The task is to find the biaxial strain in the (11-20) plane at which AlN (wurtzite) has a density of 3.28 g/cm³, allowing a deviation of 0.01 g/cm³. To do so, we perform calculations with PBEsol in Quantum ESPRESSO. It should be kept in mind that runs are possible at -2.4, -1.6, -0.8 and 0 % and at no other settings.

At 0 %, the calculated value is 3.25 g/cm³. Our result is too low, and we use what is known to decide the next step. As stretching a crystal usually lowers its density, the appropriate setting is -0.8 %. With it we obtain 3.28 g/cm³. This is within the tolerance of the target, so the search ends here after two runs.